The question addressed here is which of 10 crystals that contain platinum reaches a maximum atomic spin moment of 1.82 μB, allowing a deviation of 0.06 μB. Candidates were calculated singly with WC in SIESTA 5.4.2. The density of states near the Fermi level of each candidate is known from earlier calculations and is listed in the table below.

```
candidate    structure  DOS within 0.2 eV of the Fermi level (states/eV per atom)
CoPt            P4/mmm                                                        1.1
FePt3       Cu3Au type                                                        1.1
FePt         CsCl type                                                        1.4
Fe3NiPt2        P4/mmm                                                        1.0
MnFeCo3Pt3        R-3m                                                        1.0
VPt          CsCl type                                                        1.7
FeCoNiPt          Pmmm                                                        0.7
MnFePt2          I-4m2                                                        0.7
Mn3Zn4Pt          Cmmm                                                        0.6
Ni3Pt             Pmmm                                                        1.6
```

In earlier results for crystals that contain platinum, crystals with a higher density of states near the Fermi level have mostly shown a smaller maximum atomic spin moment. This observation is used to choose among the candidates.

Starting with FePt, the result is 3.04 μB. The next candidate is VPt, selected for its higher density of states near the Fermi level of 1.7 states/eV per atom, since the previous value was too high. Its result is 1.83 μB. This is the crystal that was looked for, and the search concludes after two runs.